## Crystals of space group P4/nmm that contain oxygen: a search by band gap

Among 11 crystals of space group P4/nmm that contain oxygen, which one has a band gap of 3.72 eV, within 0.10 eV? I find out with PBE+D3(BJ) calculations in CP2K, one crystal at a time. The table below lists the mean nearest-neighbour distance of each candidate, taken from earlier calculations.

| candidate | mean nearest-neighbour distance (Å) |
|---|---|
| As2Te2O | 2.50 |
| BiClO | 2.60 |
| SnO | 2.27 |
| LaCuSeO | 2.45 |
| LaIO | 2.76 |
| LaBiS2O | 2.54 |
| LaCuSO | 2.38 |
| PbO | 2.36 |
| ZnPbO2 | 2.19 |
| BaO | 2.61 |
| LaAgSO | 2.52 |

To pick candidates, I rely on what earlier results show for crystals of space group P4/nmm that contain oxygen: those with a larger mean nearest-neighbour distance mostly have a larger band gap.

I start with SnO. The calculation gives 0.00 eV.

The result is below the target. I therefore choose BaO, with a larger mean nearest-neighbour distance of 2.61 Å, and get 3.00 eV.

This is too low, so I take a crystal with a larger mean nearest-neighbour distance next: LaIO, whose mean nearest-neighbour distance is 2.76 Å. It gives 3.68 eV.

It matches the target of 3.72 eV within the tolerance, so this is the crystal I was looking for.